Using SevenNet-0 in SevenNet, the mean nearest-neighbour distance is calculated for candidates from a set of 14 crystals of space group R3 that contain oxygen, one after another, until one reaches 2.084 Å within 0.008 Å. The table lists each candidate together with its mean atomic mass, which is already known.

```
candidate       mean atomic mass (u)
YMnO3                             38
FeRuBi2O6                         67
Cd2SiGeO6                         42
Fe3TeO6                           39
ZnCdSn2O6                         51
GaAuSn2O6                         60
LuY3O6                            54
Na2V3MnO8                         27
GaCuSn2O6                         47
Ba3Mg2HgB3O9F3                    43
Li2NbOsO6                         39
Mg2HfGeO6                         40
AlFeBi2O6                         60
ZnHgSn2O6                         60
```

The choice is guided by earlier results for crystals of space group R3 that contain oxygen, in which a higher mean atomic mass was mostly accompanied by a larger mean nearest-neighbour distance.

The first candidate is FeRuBi2O6, whose mean nearest-neighbour distance comes out as 2.104 Å.

Since the result is above the target, a crystal with a lower mean atomic mass is chosen next. This is GaAuSn2O6, whose mean atomic mass is 60 u, and its result is 2.076 Å.

Since this result is within the tolerance of the target value, the search among the candidates is complete.